**Searching crystals of space group P-1 for a target density**

Which of these 9 crystals of space group P-1 reaches a density of 4.019 g/cm³, to within 0.100 g/cm³? To find out, we run PBE calculations in VASP, one crystal after another.

The following table gives the mean atomic mass of each candidate, known before the search starts.

| candidate | mean atomic mass (u) |
|---|---|
| RbCdGeAs2 | 84 |
| Y2TaNbO8 | 48 |
| Li8WSnO8 | 27 |
| Na2CuW2O8 | 47 |
| CaAs2H4O8 | 21 |
| ZnAgP2HO7 | 29 |
| BiSbP2O10 | 39 |
| Bi3PO7 | 70 |
| Li2CuW2O8 | 44 |

Previous results for crystals of space group P-1 show density mostly increasing with mean atomic mass, so the candidates are chosen with that in mind. To begin, we calculate RbCdGeAs2 and obtain 4.753 g/cm³. The result is above the target. Next is Y2TaNbO8, whose mean atomic mass is lower at 48 u, and it comes out at 6.006 g/cm³. With Y2TaNbO8, the result moved away from the target. The mean atomic mass is a useful guide here, but not a complete one. We need to come down, so we try CaAs2H4O8, whose mean atomic mass of 21 u is lower. The calculation gives 3.076 g/cm³. Going by a straight line through the last two points, the target should sit at a mean atomic mass of about 30 u. The best match still available is ZnAgP2HO7, with 29 u. Its result is 4.080 g/cm³. This crystal meets the target within the tolerance. The search took four runs in total.